The aim here is to find the biaxial strain in the (0001) plane at which the density of ZnCd2Te2Se (P3m1) comes to 5.67 g/cm³, within 0.01 g/cm³. Each step is a Stillinger-Weber calculation run in LAMMPS 22 Jul 2025. Calculations are available only at -0.75, 0, +0.75 and +1.5 %, so the answer has to be one of these settings.

The first run, at 0 %, gives 5.78 g/cm³. Because stretching a crystal usually lowers its density and the current value is too high, the search moves to +1.5 %. The result there is 5.67 g/cm³. We have thus reached 5.67 g/cm³ within the tolerance, and the search finishes here.